The question is at which strain along [0001] under uniaxial stress the mean nearest-neighbour distance of ZnSiSb2 (P3m1) reaches 2.6263 Å, within 0.0007 Å. Calculations with PBE in VASP answer it. Calculations are available only at 0, +1.2, +2.4 and +3.6 %, so the answer must be chosen from these settings.

Starting at 0 % gives 2.6166 Å. It is known that stretching a crystal usually moves its atoms apart. The present value is too low, so the search moves to +1.2 % and obtains 2.6213 Å. A linear estimate from the last two results puts the target at about +2.5 %, so the run is made at +2.4 %, the closest setting available, and gives 2.6260 Å. This meets the target of 2.6263 Å within the tolerance, and no further runs are needed.